At which biaxial strain in the (001) plane does the density of CoNi2RuSi8 (Cmmm) come to 5.02 g/cm³, within 0.01 g/cm³? Calculations with PBE in VASP answer this. Runs are available only at the following settings: 0, +0.75, +1.5 and +2.25 %.

A first calculation at 0 % returns 5.09 g/cm³. Status: too high. Because stretching a crystal usually lowers its density, the search moves to +0.75 %, which yields 5.05 g/cm³. By a linear estimate, the target lies at about +1.31 %. Running at the nearest available setting, +1.5 %, gives 5.02 g/cm³. This is within tolerance of the target, and the search ends.